## On the pressure needed for a given band gap in YGe2SbTe5 (P3m1)

Calculations with LDA in GPAW are used to find at which pressure the band gap of YGe2SbTe5 (P3m1) comes to 0.43 eV, within 0.01 eV. Before these calculations, the structures were relaxed with another method, rev-vdW-DF2. Runs could be performed at 0, 1, 2 and 4 GPa and at no other settings.

To begin with, a run at 0 GPa gives 0.51 eV.

With the first run placed at the extreme end of the range and its result too high, the search could only move in one direction. 2 GPa was therefore tried next, giving 0.44 eV. Since this is within the tolerance of the target value, the search was complete after two runs.